This search determined the biaxial strain in the (0001) plane at which the band gap of ScAl2GaO6 (R3) equalled 8.050 eV within 0.020 eV, using GLLB-SC in GPAW. Before these calculations, all structures had been relaxed using PBEsol. The available settings were limited to -2.25, -1.5, -0.75 and 0 %, and no runs were made at other values.

At 0 %, the starting point, the result was 7.736 eV. The value from the first run was too low, and that run had already used a setting at the limit of the range. This left settings on one side only. The run with −0.75 % gave 7.897 eV. A linear estimate from the last two runs gave about −1.46 %, and the calculation was therefore made at −1.5 %, the nearest setting, yielding 8.046 eV. With this value inside the tolerance, the search was complete after three runs.